Zr3GeO8 (I-42m): vary biaxial strain in the (001) plane until the in-plane stress is 3.68 GPa (tolerance 0.70 GPa). Calculated with PET-OMat-S using UPET. Runs are available only at -1.6, -0.8, +0.8 and +1.6 %.

First run at −0.8 % gives −3.74 GPa. Because more stretching needs more tensile stress, a value that is too low calls for a step toward +1.6 %. Run at +1.6 %: 6.95 GPa.

A line through the last two results gives about +0.87 %. Nearest setting is +0.8 %, result 3.54 GPa. This is within the tolerance around the target of 3.68 GPa, so the search ends here after three runs.